Search over biaxial strain in the (10-10) plane for a target maximum atomic spin moment of VWS4 (P-6m2)

The target was a maximum atomic spin moment of 0.647 μB for VWS4 (P-6m2), with a tolerance of 0.007 μB, and the setting to find was the biaxial strain in the (10-10) plane. All runs used PBE+D3(BJ) in the unnamed plane-wave code. Only the settings -3, -1.5, 0, +1.5 and +3 % were available for runs, so I could not check anything in between.

Starting at -3 %, I got 0.501 μB. The result from the first run, made at an end setting, was too low. Because no setting existed past that end, the search could only continue in one direction, and 0 % gave 0.593 μB.

Drawing a straight line through the last two results put the target at roughly +1.8 %, so I ran the closest available setting, +1.5 %. It gave 0.634 μB. That moved in the right direction but fell short, so I went further, to +3 %, which gave 0.668 μB. I stopped once it was clear that no setting would work. +1.5 % and +3 % are neighbours, and their results enclosed 0.647 μB, but neither came within the tolerance. A straight line through the two results crosses the target at about +2.1 %. The closest actual result was 0.634 μB, for +1.5 %.

The runs described above, in the order they were made, were as follows:

| strain (%) | max. spin moment of an atom (μB) |
|---|---|
| -3 | 0.501 |
| 0 | 0.593 |
| 1.5 | 0.634 |
| 3 | 0.668 |